# Matching a set volume per atom among crystals of space group R-3m

Target: a volume per atom of 17.14 Å³, within 0.80 Å³, among 8 crystals of space group R-3m. Candidates are run one by one with PET-MAD-S 1.6 in UPET 0.3.1. The candidates and their known mean atomic masses:

| candidate | mean atomic mass (u) |
|---|---|
| YAlN2 | 35.98 |
| Sr4CdHgGe2 | 101.09 |
| TiVC2 | 30.71 |
| YGaN2 | 46.66 |
| Pb4TeSe3 | 149.16 |
| HfGe5N8 | 46.69 |
| Mg4SiGe | 32.99 |
| YInN2 | 57.94 |

Earlier results for crystals of space group R-3m show that those with a higher mean atomic mass mostly have a larger volume per atom. This guides the choice here.

For Sr4CdHgGe2, the first candidate, the result is 30.09 Å³.

Too high. Next comes TiVC2, with a lower mean atomic mass of 30.71 u, giving 9.56 Å³.

The last two results, on a straight line, call for a mean atomic mass near 56.70 u. YInN2 comes closest with 57.94 u and gives 13.49 Å³.

After three runs, the search stops without a result. The results so far and the rule behind the search put the mean atomic mass of the wanted crystal between 57.94 u and 101.09 u. No untried candidate lies in that range. The closest result was YInN2, with 13.49 Å³.